The aim of this search is to find the strain along [001] under uniaxial stress at which the density of ZrHf2NbO8 (Pmm2) reaches 8.470 g/cm³, within 0.010 g/cm³. Each setting is checked by a calculation with PBEsol in VASP. Calculations are limited to a fixed set of settings, namely -1.2, 0, +1.2 and +2.4 %.

A first calculation at 0 % yields 8.623 g/cm³. The latest result is too high. The next setting is taken from the side indicated by the fact that stretching a crystal usually lowers its density, so the search proceeds to +2.4 %, where the value is 8.465 g/cm³.

With this, the target of 8.470 g/cm³ is met within the tolerance, and no further runs are needed. An interpolation between the calculated points places the exact value of 8.470 g/cm³ at about +2.32 %.